The aim is to find the pressure at which SrSnO3 (I4/mcm) has a band gap of 1.997 eV (tolerance 0.020 eV). Calculations were run with PBEsol in VASP. The available settings are limited to 0, 1.5, 3 and 6 GPa.

A first calculation at 0 GPa returns 1.883 eV. An undershoot at the very first run, which used the outermost setting, leaves a single direction open. Moving one step in that direction, to 3 GPa, gives 2.089 eV. A straight line through the last two runs reaches the target at about 1.7 GPa. The nearest available setting is 1.5 GPa, which gives 1.987 eV. The result falls within the tolerance, which completes the search.

The table below lists every run described above, in the order in which they were carried out.

| pressure (GPa) | band gap (eV) |
|---|---|
| 0 | 1.883 |
| 3 | 2.089 |
| 1.5 | 1.987 |